## Elastic constant C12 as a selection criterion for crystals that contain oxygen

Candidates are drawn from 14 crystals that contain oxygen, and for each in turn the elastic constant C12 is calculated with PBEsol in the unnamed code. The aim is a value of 145 GPa, within 4 GPa. The following table gives, for each candidate, the volume per atom as found in earlier calculations.

```
candidate           volume per atom (Å³)
GaInO3 (R-3)                      11.165
BaNaZr2O6 (P4/mmm)                14.402
ZnO (P4_2/mnm)                    12.321
Cd2GeSnO6 (R3)                    11.353
SrAl2Ge2O8 (P-3)                  14.606
MgFeO2 (P4/mmm)                    9.789
Sr2TiNbO6 (I4/m)                  12.329
ScAl3O6 (R-3)                      9.819
Ti3SnPb2O9 (P-3m1)                11.981
ScAl2InO6 (R3)                     9.978
Ba2RuPbO6 (P4/mmm)                14.508
Ba2NbAlO6 (P4/mmm)                12.680
Cu2GeSnO6 (R3)                    10.310
La3InO (Pm-3m)                    25.187
```

For crystals that contain oxygen, earlier calculations indicate that the elastic constant C12 is mostly lower where the volume per atom is larger. The selection of candidates follows this trend.

The search begins with Cu2GeSnO6, which gives 170 GPa. The value lies above the target, so Ba2NbAlO6, whose volume per atom of 12.680 Å³ is larger, is calculated next, giving 106 GPa. The straight line through the two most recent results meets the target at a volume per atom of about 11.236 Å³. Nearest of the rest is GaInO3, at 11.165 Å³, with a result of 160 GPa. A linear estimate from the last two results places the target near a volume per atom of 11.586 Å³. The closest remaining candidate is Cd2GeSnO6, at 11.353 Å³, which yields 148 GPa. The result falls within the tolerance of the target, so this is the crystal being sought.